Among 9 crystals of space group Fm-3m, which one reaches an effective electron mass of 0.762 mₑ, within 0.020 mₑ? Candidates are calculated one by one with GLLB-SC in GPAW. Structures came from an earlier relaxation with r2SCAN.

From earlier calculations, the band gap of each candidate is already known:

| candidate | band gap (eV) |
|---|---|
| Na2TaNbO6 | 4.17 |
| Ba2BiSbO6 | 3.19 |
| CsTlCl3 | 1.72 |
| Cs2AgBiCl6 | 3.28 |
| Cs2NaYCl6 | 8.72 |
| K3Bi | 1.86 |
| Rb2SnBr6 | 2.81 |
| Cs2SnCl6 | 5.09 |
| Cs2KInI6 | 2.71 |

To pick the next candidate, it helps that earlier results for crystals of space group Fm-3m show the effective electron mass mostly rising with the band gap: a larger band gap tends to mean a larger effective electron mass. Starting with Cs2AgBiCl6, the result is 0.377 mₑ. To bring the value up, Cs2SnCl6 is next, as its band gap is larger (5.09 eV). The result is 0.729 mₑ. Too low. Moving to a larger band gap, the next candidate is Cs2NaYCl6 at 8.72 eV, giving 1.388 mₑ. Unfortunately the search came up empty. What I have so far, combined with the rule used to pick candidates, says the wanted band gap lies between 5.09 eV and 8.72 eV. None of the untried candidates falls in that range. Closest was Cs2SnCl6, at 0.729 mₑ.